### Finding the right band gap among crystals of space group Cm

Looking for a band gap of 1.016 eV within 0.040 eV among 8 crystals of space group Cm, calculating one candidate at a time with revPBE+D3(BJ) in CP2K. All geometries had been relaxed with PBE before this step. The candidates with their known mean atomic mass:

```
candidate	mean atomic mass (u)
AlGaIn3P5	60
Ga3InBi4	145
AlGa3O6	33
Ga3InSb4	101
AlGaIn3N5	51
AlGaIn3Sb5	105
AlGaIn3As5	82
MgZnCd2Te4	103
```

In earlier results for crystals of space group Cm, those with a higher mean atomic mass mostly showed a smaller band gap. So we lean on the mean atomic mass when choosing.

Run 1 is AlGaIn3Sb5, and the band gap comes out as 0.000 eV. Below target. Next is AlGaIn3P5, with a lower mean atomic mass (60 u). Result: 1.040 eV. This one fits 1.016 eV within the tolerance, so the search ends here after two runs.